# Search among crystals of four elements for a specified minimum direct gap

This memo reports a search among 11 crystals of four elements for one with a minimum direct gap of 5.69 eV, to within 0.10 eV. Candidates are calculated one after another with PBE0@PBE using GPAW 26.7.0. Before these calculations, all structures were relaxed using r2SCAN.

Already available for all candidates is the mean atomic mass, shown below.

| candidate | structure | mean atomic mass (u) |
|---|---|---|
| AlGa3In2As6 | Cm | 76 |
| Mg2GeSn2O8 | C2/m | 37 |
| Ga2InBN4 | P3m1 | 40 |
| Ca6Bi3Br2Cl | P31m | 89 |
| LaSn2BiO6 | R-3 | 68 |
| KLaHf2O6 | Fm-3m | 63 |
| HfSnPb2O6 | P4/mmm | 81 |
| ZrSnPb2O6 | Fm-3m | 72 |
| Zn3CdTe2S2 | Cmm2 | 78 |
| Ba2TaBiO6 | R-3 | 76 |
| MgCdHgSe3 | P3m1 | 96 |

Earlier results for crystals of four elements show that those with a higher mean atomic mass mostly have a smaller minimum direct gap. This guides the choice of candidates.

1. A first calculation for ZrSnPb2O6 returns 4.35 eV.
2. Too low. Moving to a lower mean atomic mass, the next candidate is KLaHf2O6 (63 u), which gives 5.66 eV.

This is the crystal the search was looking for, so it ends here.